This section searches 11 point defects in crystals that contain palladium for one whose defect formation energy is 1.5 eV, within 0.2 eV. Each candidate is calculated separately with LDA in the unnamed plane-wave code. Earlier calculations give the following values of maximum shift of a host atom for the candidates.

```
candidate,crystal structure,defect,max. shift of a host atom (Å)
La7PdRuTe2,Cm,"La vacancy (site 7 of 7), cell of 32 atoms",0.65
ZnHgPd6,P-6m2,"Pd vacancy (site 1 of 2), cell of 23 atoms",0.10
Co3PdSi8,Cmmm,"Si vacancy (next to 4 Co and 6 Si), cell of 23 atoms",0.15
Pd,fcc,"Pd vacancy, cell of 26 atoms",0.04
NiPdSi,P-62m,"Si-on-Ni antisite, cell of 27 atoms",0.25
CoPdTe4,P2/m,"Te vacancy (next to 2 Co and 1 Pd), −1.6% biaxial strain in the (001) plane, cell of 23 atoms",0.11
Cu3Au4PdSn4,C2/m,"Pd-on-Cu antisite (site 1 of 3), cell of 36 atoms",0.17
CrPdO2,C2/m,"O vacancy, cell of 31 atoms",0.38
CoPd2RuSi8,P2/m,"Co-on-Pd antisite (site 1 of 2), cell of 24 atoms",0.15
K2PdC2,P-3m1,"C vacancy, cell of 29 atoms",0.77
PdPtSiGe,Pm,"Ge vacancy (next to 2 Pd, 4 Pt and 2 Si), cell of 31 atoms",0.11
```

In selecting candidates, use was made of the observation that point defects in crystals that contain palladium with a larger maximum shift of a host atom mostly have a higher defect formation energy, according to earlier results.

For the first candidate, the Te vacancy in CoPdTe4, the defect formation energy comes out as 2.0 eV.

To lower the result, a candidate with a smaller maximum shift of a host atom is selected: the Pd vacancy in Pd (0.04 Å), giving 1.6 eV.

As the result lies within the tolerance, the search ended with this crystal.